# Crystals that contain sulfur: a search by mean nearest-neighbour distance

Among 14 crystals that contain sulfur, we want one whose mean nearest-neighbour distance comes to 2.523 Å, within 0.020 Å. The calculations use vdW-DF-C09 in SIESTA 5.4.2, one candidate at a time.

The table below lists the mean atomic mass of each candidate, which we already know.

<table>
<tr><th>candidate</th><th>structure</th><th>mean atomic mass (u)</th></tr>
<tr><td>Sr2RuS2O2</td><td>Imm2</td><td>53.20</td></tr>
<tr><td>Al2SeS</td><td>P-6m2</td><td>41.25</td></tr>
<tr><td>Zn5SeS4</td><td>R3m</td><td>53.41</td></tr>
<tr><td>HfS2</td><td>Pa-3</td><td>80.87</td></tr>
<tr><td>MoS2</td><td>R-3m</td><td>53.36</td></tr>
<tr><td>LiBiS2</td><td>P4/mmm</td><td>70.01</td></tr>
<tr><td>NbMo3S8</td><td>Pmm2</td><td>53.10</td></tr>
<tr><td>MgZn5Te3S3</td><td>P31m</td><td>69.18</td></tr>
<tr><td>ScGe2SbS5</td><td>P3m1</td><td>52.48</td></tr>
<tr><td>Sr2Fe2S2OF2</td><td>I4/mmm</td><td>45.01</td></tr>
<tr><td>Sr2CuS2O</td><td>Immm</td><td>53.15</td></tr>
<tr><td>CdSn4S5</td><td>I4/mmm</td><td>74.75</td></tr>
<tr><td>Sr2MgWS6</td><td>I4/m</td><td>57.57</td></tr>
<tr><td>Sr2SO</td><td>P4/mmm</td><td>55.82</td></tr>
</table>

Earlier results tell us something useful about crystals that contain sulfur: when the mean atomic mass is higher, the mean nearest-neighbour distance is mostly larger as well. This guides which candidate we pick.

For Zn5SeS4, the first one we try, the mean nearest-neighbour distance is 2.351 Å. Since the result is too low, the next candidate should have a higher mean atomic mass. We take LiBiS2 (70.01 u) and get 2.724 Å. With a straight line through the last two results, the target should be at a mean atomic mass of about 61.06 u. Nearest to that among the rest is Sr2MgWS6, at 57.57 u, which gives 2.512 Å. So this is the crystal we were looking for, and the search stops here after three runs.